Here the search runs over 11 crystals of three elements: the aim is a volume per atom of 23.528 Å³, within 0.900 Å³, and each candidate is calculated on its own with PBEsol in VASP 6.6.1. The candidates and their known values of mean atomic mass are these:

| candidate | mean atomic mass (u) |
|---|---|
| WMoC2 (P6_3/mmc) | 75.95 |
| Na2SeO4 (Cmcm) | 26.99 |
| Ga5InN6 (P4/mmm) | 45.62 |
| In3Au2Sn (R3m) | 142.85 |
| Hf2VC3 (P-3m1) | 73.99 |
| CuPb2N2 (I4/mmm) | 101.19 |
| Ta3NbC4 (P4/mmm) | 85.47 |
| Al6Ni2Ru (P-3m1) | 42.26 |
| La3PbTe4 (Pm-3m) | 141.79 |
| Rb4GeS4 (P-43m) | 60.30 |
| Mg6ZnO7 (R-3m) | 23.09 |

Among crystals of three elements, a higher mean atomic mass has usually gone hand in hand with a larger volume per atom. That pattern steers the search. Beginning with Na2SeO4, we obtain a volume per atom of 13.985 Å³. The result falls short, pointing to a crystal with a higher mean atomic mass. We take Hf2VC3, at 73.99 u, and obtain 11.023 Å³. Here the rule of thumb fails: the value for Hf2VC3 moves away from the target, so the mean atomic mass cannot be all that matters. The search carries on. Since the value is below the target, a crystal with a higher mean atomic mass comes next. In3Au2Sn, whose mean atomic mass is 142.85 u, yields 23.669 Å³. With that result, the search has found its crystal, after three runs.